The task is to find which of 12 point defects in crystals that contain sulfur has a change in volume per atom of 5.579 %, within 0.300 %. The change in volume per atom is calculated for one candidate at a time with PBE+D3(BJ) in VASP 6.6.1.

Earlier calculations provide the distance to the site's neighbours for the candidates as follows.

```
candidate   crystal structure                                                                defect  mean distance to neighbours (Å)
TaWSeS3                  P3m1                                            Nb-doped, cell of 24 atoms                            2.460
Ga3InSeS3                P3m1                                            Bi-doped, cell of 32 atoms                            2.750
Mo2TeSe2S                P3m1  Sb-doped, +1.6% biaxial strain in the (0001) plane, cell of 24 atoms                            2.782
Ga2In2Se3S               P3m1                                            Hg-doped, cell of 32 atoms                            2.635
SnS2                CdI2 type                      25% Al, −2.4% biaxial strain in the (0001) plane                            2.434
TaSbSe2S2               P-6m2                                                                 25% I                            3.238
Hf3Se2S4                P-3m1                                            As-doped, cell of 36 atoms                            2.714
Sn2TeSeS2                P3m1    Bi-doped, −2% biaxial strain in the (0001) plane, cell of 24 atoms                            2.981
Ga2SeS                    R3m                                                              7.14% Cd                            2.563
WMoSeS3                  P3m1                                            Bi-doped, cell of 24 atoms                            2.870
ZrSnTeS3                 P3m1                                            Al-doped, cell of 36 atoms                            2.468
MoSeS                    P3m1                                                                25% Sb                            2.721
```

The choice of candidate follows a trend from earlier results for point defects in crystals that contain sulfur: where the distance to the site's neighbours is larger, the change in volume per atom is mostly larger as well. The first run, for Nb-doped TaWSeS3, yields a change in volume per atom of −0.120 %. With the value too low, Sb-doped Mo2TeSe2S follows, with a larger distance to the site's neighbours of 2.782 Å. It yields −0.251 %. Against expectation, Sb-doped Mo2TeSe2S moves the result away from the target. Since distance to the site's neighbours does not account for everything, the search proceeds. To raise the result, the search moves to a larger distance to the site's neighbours, choosing TaSbSe2S2 with 25% I (3.238 Å). Its result is 5.718 %. With this value inside the tolerance, the crystal is the one sought, and the workflow finishes after three runs.